Which pressure gives ZrHf (Cmmm) a density of 10.06 g/cm³, within 0.02 g/cm³? Runs with PBE in GPAW are used to find it. Runs are available only at 0, 1.5, 3 and 4.5 GPa.

The first setting is 0 GPa. It gives 9.90 g/cm³. So far the result is too low. Because pressure raises the density, the search moved to 3 GPa. That run gave 10.20 g/cm³. A straight line through the last two results meets the target near 1.6 GPa. The run at 1.5 GPa gives 10.05 g/cm³. The search finished after three runs. The last result is within the tolerance.